At which biaxial strain in the (001) plane does the band gap of NaV4SbO12 (P-1) come to 1.38 eV, within 0.01 eV? This is determined with WC in GPAW 26.7.0. All calculations were performed on structures relaxed with PBEsol. No settings other than 0, +1, +2 and +3 % were considered in the runs.

At +3 %, the first run yields 1.57 eV.

A value that is too high was obtained in the first run, which used the extreme setting. Only one side is therefore left, and +2 % is run next, giving 1.50 eV.

A straight line through the last two runs reaches the target at about +0.3 %. The nearest available setting, 0 %, gives 1.38 eV.

With this, the tolerance is satisfied. In total, three runs were made.

Each run described above is listed in the table, in order of execution.

```
strain (%)	band gap (eV)
3	1.57
2	1.50
0	1.38
```